We want to find, among 11 crystals that contain platinum, one with a net spin moment per atom of 1.17 μB, give or take 0.02 μB. Candidates are calculated one after another with vdW-DF2 in SIESTA 5.4.2. Before these calculations, all structures had been relaxed using PBEsol.

Earlier calculations give the following densities of states near the Fermi level for the candidates.

| candidate | DOS within 0.2 eV of the Fermi level (states/eV per atom) |
|---|---|
| MnFe2Ni5Pt2 (P4mm) | 1.18 |
| MnFe2NiPt2 (P4/mmm) | 0.80 |
| MnFe2Pd5Pt2 (P4mm) | 0.94 |
| Fe3CoNiPt (Pm) | 0.75 |
| MnPt7 (Cmmm) | 1.18 |
| MnNiPdPt (Pmmm) | 0.88 |
| MnCoNiPt (Pmmm) | 1.23 |
| Fe3NiCuPt (Pm) | 0.81 |
| MnFeNiPt (Pmmm) | 1.18 |
| MnFe3NiPt (Pm) | 1.17 |
| MnFe2Co5Pt2 (P4mm) | 0.90 |

Previous results for crystals that contain platinum point to a trend: a higher density of states near the Fermi level mostly comes with a smaller net spin moment per atom. The search follows this trend. The first candidate is MnPt7, and its net spin moment per atom comes out as 0.56 μB. The value falls short of the target, which points to a lower density of states near the Fermi level. The next candidate is MnNiPdPt, with 0.88 states/eV per atom, giving 1.17 μB. That matches the target of 1.17 μB, and the search stops after two runs.